The question addressed here is what biaxial strain in the (001) plane gives Ge (diamond) a density of 5.190 g/cm³, to within 0.007 g/cm³. Each step is a calculation with SCAN, carried out in VASP. The available settings are limited to -1, -0.5, 0, +0.5 and +1 %.

At 0 %, the starting point, the result is 5.255 g/cm³. It is known that stretching a crystal usually lowers its density. As the value at this point was too high, +0.5 % was chosen next and returned 5.222 g/cm³. A straight line through the last two runs reaches the target at about +0.98 %. The nearest available setting is +1 %, which gives 5.189 g/cm³. The result falls within the tolerance, which completes the search.